Crystals of four elements: picking a crystal with the desired effective hole mass

The question is which of these 11 crystals of four elements has an effective hole mass of 0.53 mₑ, within 0.06 mₑ. The effective hole mass is calculated with GLLB-SC in GPAW, one candidate at a time. All geometries come from an earlier relaxation with PBE.

The band gap of each candidate is already known from earlier calculations:

| candidate | band gap (eV) |
|---|---|
| Zn2CdHg3S6 (P3m1) | 0.949 |
| Li2GeTeO6 (R3) | 3.441 |
| TiZnTl2S4 (C2/m) | 1.028 |
| KLiTa2O6 (R3) | 4.966 |
| BaSrMg4Sb4 (P-3m1) | 1.913 |
| BaMgTeSe (R3m) | 3.363 |
| KNaTe2H2 (Pm) | 4.500 |
| Sc4Ga3BN8 (Pm) | 3.314 |
| MgZn3Si4N8 (P1) | 5.105 |
| HfTl2As2S6 (P-3) | 2.820 |
| GaCuPCl (I2_12_12_1) | 2.079 |

In earlier results for crystals of four elements, the band gap and the effective hole mass mostly rise together. A larger band gap therefore points to a larger effective hole mass, and that guides the choice. I started with BaSrMg4Sb4 and got an effective hole mass of 0.28 mₑ. Since the value falls short, a candidate with a larger band gap comes next. That is HfTl2As2S6 (2.820 eV), which gives 0.65 mₑ. A linear estimate from the last two points places the target near a band gap of 2.526 eV. The nearest candidate left is GaCuPCl (2.079 eV), which gives 0.55 mₑ. That is within the tolerance, so this crystal is the one being looked for.